The aim is to find the biaxial strain in the (0001) plane that brings the density of BN (wurtzite) to 3.56 g/cm³ with a tolerance of 0.01 g/cm³. Calculations are carried out at the PET-OMAD-S level in UPET. No settings other than -0.75, 0, +0.75 and +1.5 % were included in the calculations.

An initial run at 0 % yields 3.51 g/cm³. The present value is too low. Because stretching a crystal usually lowers its density, the appropriate next setting is -0.75 %, and this yields 3.56 g/cm³. As this matches 3.56 g/cm³ within the tolerance, the procedure is complete after two runs.